The lattice parameter c of Ga5P4N (Imm2) as a function of share of Ga replaced by Al

Using r2SCAN in VASP 6.6.1, we search for the share of Ga replaced by Al that gives Ga5P4N (Imm2) a lattice parameter c of 5.1957 Å, within 0.0020 Å. Calculations were possible only at 0, 20, 60, 80 and 100 %.

We start at 100 %, which gives 5.1886 Å. Because the starting setting was already at the edge of the range, a result that is too low leaves the search with only one direction to move in. Trying 80 % next gives 5.1959 Å. Since the result now agrees with the target within the tolerance, no further runs are needed.